# Matching a set volume per atom within a group of crystals that contain silicon

This search covers 15 crystals that contain silicon. The goal is a volume per atom of 29.0 Å³, within 0.7 Å³. Candidates are calculated one at a time with LAK in VASP.

The table below lists the candidates with their known mean atomic mass.

| candidate | mean atomic mass (u) |
|---|---|
| MgSiN2 (I-42d) | 20.10 |
| HfSiSn2O8 (Immm) | 47.67 |
| SiGe (R-3m) | 50.36 |
| SiGeSn2 (C2/m) | 84.53 |
| Ti4AlSiC2 (P-6m2) | 33.82 |
| Si2GeSn2 (Imm2) | 73.24 |
| CoIr2RuSi8 (P2/m) | 64.09 |
| Hf2SiGe (Pmmm) | 114.42 |
| HfTi2SiO8 (Pmmm) | 35.86 |
| TiTa3Si8 (C222) | 67.95 |
| Cr3Si (Pm-3n) | 46.02 |
| Pd6Si2Ge (P-62m) | 85.26 |
| Mg4SiPb (P4/mmm) | 55.42 |
| NbWSi3Ge (Cm) | 72.27 |
| SiGe5 (P3m1) | 65.21 |

Earlier results for crystals that contain silicon show a trend. Those with a higher mean atomic mass mostly have a larger volume per atom. We use this to choose the next candidate.

The first candidate is Mg4SiPb. Its volume per atom comes out as 24.2 Å³. This is too low. So we pick a crystal with a higher mean atomic mass: Si2GeSn2, with 73.24 u. It gives 27.3 Å³. A straight line through the last two results puts the target at a mean atomic mass of about 83.01 u. Of the remaining candidates, SiGeSn2 comes nearest, with 84.53 u. It gives 29.4 Å³. This crystal meets the tolerance. The search ends after three runs.